Goal: find the strain along [0001] under uniaxial stress at which the density of Ru4Si3Ge (R3) reaches 8.583 g/cm³, within 0.007 g/cm³. Calculations with PBE in VASP are used to answer this. Only -1.5, -0.75, 0, +0.75 and +1.5 % are available as settings for the runs.

First run at 0 %: 8.551 g/cm³. Result too low at this point. It is known that stretching a crystal usually lowers its density. Following that, -1.5 % was tried and gave 8.618 g/cm³. From the last two runs, a linear estimate gives roughly -0.72 %. The closest setting that can be run is -0.75 %, and it yields 8.585 g/cm³. Close enough to 8.583 g/cm³. Done after three runs.

The table below collects every run so far, in order of execution.

| strain (%) | density (g/cm³) |
|---|---|
| 0 | 8.551 |
| -1.5 | 8.618 |
| -0.75 | 8.585 |